Screening crystals that contain tin by band gap

Which of the 11 crystals that contain tin reaches a band gap of 2.7 eV, within 0.1 eV, follows from calculations with WC in SIESTA, run for one candidate at a time. The calculations use crystal structures relaxed beforehand with another method, PBE.

Below, the table shows the mean atomic mass of each candidate, available beforehand.

| candidate | structure | mean atomic mass (u) |
|---|---|---|
| Ca2ZrSnO6 | Pmm2 | 38.61 |
| CoAgSn2 | Pmn2_1 | 101.06 |
| Si3GeSnC3 | P3m1 | 38.95 |
| SnPS3 | P2_1/c | 49.17 |
| Si2SnO6 | C2/c | 30.10 |
| ZrSnPb2O6 | P4/mmm | 72.03 |
| ZnSnTeC | I2_12_12_1 | 80.93 |
| Ca2TiSnO6 | Pmm2 | 34.27 |
| MnGeSn | P4/nmm | 82.09 |
| LiLaSnP2 | Pmmm | 65.30 |
| K2SnBr6 | P4/mnc | 75.15 |

In earlier results for crystals that contain tin, the band gap is mostly smaller when the mean atomic mass is higher. The candidates are chosen with this in mind.

The search starts with SnPS3, whose band gap comes out at 1.7 eV. Too low. A candidate with a lower mean atomic mass follows, namely Ca2TiSnO6 at 34.27 u, and yields 2.3 eV. The value is too low, so Si2SnO6, with a lower mean atomic mass of 30.10 u, comes next and gives 2.7 eV. The crystal therefore fits the target, which ends the search.